Calculations with SevenNet-l3i5 in SevenNet 0.13.0 are used to identify which of 10 crystals that contain oxygen reaches a bulk modulus of 201.52 GPa, within 4.00 GPa, by taking the candidates one at a time. Before the search begins, it helps to recall the formation energy of each candidate, which earlier calculations have already provided. These values are given in the following table.

<table>
<tr><th>candidate</th><th>structure</th><th>formation energy (eV/atom)</th></tr>
<tr><td>Li2Al3AgO6</td><td>C2/m</td><td>-2.34</td></tr>
<tr><td>Ti2SnPb3O9</td><td>Pmm2</td><td>-2.01</td></tr>
<tr><td>Zr2HfSiO8</td><td>Pmmm</td><td>-3.02</td></tr>
<tr><td>Hf2Si4SnPbO16</td><td>Imm2</td><td>-2.35</td></tr>
<tr><td>ZrSnPb2O6</td><td>Cm</td><td>-1.91</td></tr>
<tr><td>Zr2HfSnO8</td><td>P-1</td><td>-2.93</td></tr>
<tr><td>HfSiGe2O8</td><td>Pmmm</td><td>-2.20</td></tr>
<tr><td>Li2NbBiO6</td><td>R-3</td><td>-1.82</td></tr>
<tr><td>LaScAl2O6</td><td>Fm-3m</td><td>-3.06</td></tr>
<tr><td>Y3GaCu4O8</td><td>C2/m</td><td>-2.06</td></tr>
</table>

Earlier results for crystals that contain oxygen show that those with a higher formation energy mostly have a lower bulk modulus. This trend guides the choice of which candidate to try next.

Our first calculation is for Ti2SnPb3O9, and it returns a bulk modulus of 61.49 GPa. Being below the target, the result points toward a lower formation energy, so we calculate LaScAl2O6 (-3.06 eV/atom) and find 205.14 GPa. This is within the tolerance around the target of 201.52 GPa, so the crystal sought has been found.